**Screening crystals of space group Cm that contain tin for a target maximum zone-centre phonon frequency without LO shift**

Using tblite with GFN1-xTB, 8 crystals of space group Cm that contain tin are screened one at a time for a maximum zone-centre phonon frequency without LO shift of 375 cm⁻¹, within 10 cm⁻¹. Earlier calculations give the volume per atom for every candidate, as listed below.

| candidate | volume per atom (Å³) |
|---|---|
| Si2Ge7Sn3 | 25.665 |
| Si5Ge5Sn2 | 24.341 |
| Si6SnC | 19.484 |
| SiGe2Sn3 | 27.867 |
| Si5Ge3Sn4 | 26.924 |
| Si4SnC5 | 11.598 |
| Si2Ge5Sn5 | 27.023 |
| Si2GeSn5 | 29.117 |

Within crystals of space group Cm that contain tin, the volume per atom and the maximum zone-centre phonon frequency without LO shift have tended to move in opposite directions: those with a larger volume per atom mostly have a lower maximum zone-centre phonon frequency without LO shift. This informs the choice.

First up is Si6SnC, at 620 cm⁻¹.

With the result too high, the search moves to SiGe2Sn3, whose volume per atom is 27.867 Å³, a larger value. It yields 364 cm⁻¹.

The next choice follows a straight line through the last two results, which reaches the target at a volume per atom near 27.507 Å³. Nearest remaining is Si2Ge5Sn5 (27.023 Å³), with 416 cm⁻¹.

Search status: closed without a match. Based on the results so far and the rule guiding the search, the wanted crystal should have a volume per atom between 27.023 Å³ and 27.867 Å³. None of the untried candidates falls in that range. The closest result was that of SiGe2Sn3, at 364 cm⁻¹.